Searching among point defects in crystals that contain vanadium for a crystal with a set change in volume per atom

Among 15 point defects in crystals that contain vanadium, I look for one whose change in volume per atom is 2.4 % within 0.2 %. Each candidate gets its own PBE+D3(BJ) calculation in the unnamed plane-wave code.

The table gives the distance to the site's neighbours of each candidate, taken from earlier calculations.

| candidate | crystal structure | defect | mean distance to neighbours (Å) |
|---|---|---|---|
| VWO4 | P-6m2 | F-doped, cell of 24 atoms | 2.156 |
| VMoTeS3 | P3m1 | In-doped, cell of 24 atoms | 2.480 |
| ScVSe2S2 | P3m1 | Br-doped, cell of 24 atoms | 2.579 |
| VWSe2S2 | P3m1 | 25% As | 2.584 |
| Ti2VSe2S4 | P3m1 | I-doped, cell of 36 atoms | 2.769 |
| V2TeSeS2 | P3m1 | 8.33% In | 2.838 |
| VPtTe2Se2 | Pm | N-doped, cell of 24 atoms | 2.083 |
| VBrCl | Cm | S-doped, cell of 36 atoms | 2.328 |
| NbVW2S8 | Pmm2 | Cl-doped, cell of 24 atoms | 2.471 |
| VWS4 | P-6m2 | Nb-doped, cell of 24 atoms | 2.437 |
| V2O5 | Pmmn | 25% Sn | 2.010 |
| ZrVS4 | P-6m2 | As-doped, +1% biaxial strain in the (0001) plane, cell of 24 atoms | 2.781 |
| VMoS4 | P-6m2 | P-doped, cell of 24 atoms | 2.417 |
| VSe2 | CdI2 type | Cl-doped, +1.5% biaxial strain in the (0001) plane, cell of 24 atoms | 2.488 |
| V2W2SeS7 | Pm | Fe-doped, cell of 24 atoms | 2.306 |

I choose the next candidate using a trend seen earlier for point defects in crystals that contain vanadium: where the distance to the site's neighbours is larger, the change in volume per atom is mostly larger as well.

I start with As-doped ZrVS4, which gives −0.8 %.

Since this falls short, the next candidate should have a larger distance to the site's neighbours. I choose V2TeSeS2 with 8.33% In, at 2.838 Å, and get 2.6 %.

This is the crystal I was looking for, so the search ends here.